We want to find the strain along [0001] under uniaxial stress that brings the uniaxial stress of LiInTl2Cl6 (P-3m1) to -0.293 GPa, within 0.050 GPa. The uniaxial stress is calculated with PBE, using VASP 6.6.1. Only the settings -2, -1, +1 and +2 % can be used for the calculations.

Starting at +1 %, the calculation gives 0.252 GPa.

So far the result is too high. It is known that more stretching needs more tensile stress, and this points to -2 % as the next setting. That run gives -0.547 GPa.

Drawing a straight line through the last two results gives about -1.0 % for the target. The closest setting that can be run is -1 %. It gives -0.259 GPa.

This is within the tolerance, so the search ends here after three runs.